We search for the biaxial strain in the (100) plane that brings the volume per atom of Pb6Te3Se2S (C2) to 32.714 Å³, allowing 0.040 Å³, using SevenNet-l3i5 in SevenNet. The available runs cover 0, +0.8, +1.6 and +2.4 % and no other settings.

We start at +0.8 % and obtain 32.428 Å³.

Setting +2.4 % is tried next and gives 33.008 Å³. The choice follows from the last result being too low, since stretching a crystal usually gives it more volume.

A straight line through the last two runs reaches the target at about +1.59 %. The nearest available setting is +1.6 %, which gives 32.725 Å³.

With this, the target is met and the search is complete.